For Li2TaNbS6 (R3), the aim is to find the biaxial strain in the (0001) plane at which the minimum direct gap comes to 0.85 eV, within 0.01 eV, using PBE calculations in GPAW 26.7.0. Only the settings -2, -1, 0, +1 and +2 % were available for the runs.

With 0 % as the first setting, the result is 0.92 eV. The value is too high. Which way to move is not yet known from one run, so -1 % is tried next and gives 0.89 eV. A straight line through the last two runs reaches the target at about -2.3 %. The nearest available setting is -2 %, and it gives 0.85 eV. Here the tolerance is met, and the search stops after three runs in total.